This record covers a search among 13 crystals of the Cu3Au type for a Debye temperature of 455.7 K within 10.0 K. The Debye temperature of each candidate was calculated individually, using SevenNet-l3i5 in SevenNet.

From earlier calculations, the volume per atom was available for every candidate:

```
candidate  volume per atom (Å³)
Cu3Pd                    12.831
CoNi3                    10.844
AgPt3                    16.097
Mn3Pt                    12.377
Pd3Rh                    15.146
Mn3Sb                    13.854
MnAg3                    17.281
NiIr3                    13.633
MnAu3                    16.835
TiNi3                    11.726
VPd3                     14.902
ScAl3                    17.443
MnCu3                    12.566
```

The candidates were ordered using a trend found in earlier results for crystals of the Cu3Au type: those with a larger volume per atom mostly had a lower Debye temperature.

MnAu3 was calculated first. Its Debye temperature came out at 156.1 K. Too low. The next candidate, CoNi3, had a smaller volume per atom (10.844 Å³) and gave 509.5 K. A straight-line estimate through the two latest results pointed to a volume per atom near 11.756 Å³. Among the candidates left, TiNi3 (11.726 Å³) was closest. Its result was 449.0 K. This crystal satisfied the criterion, and the search was closed.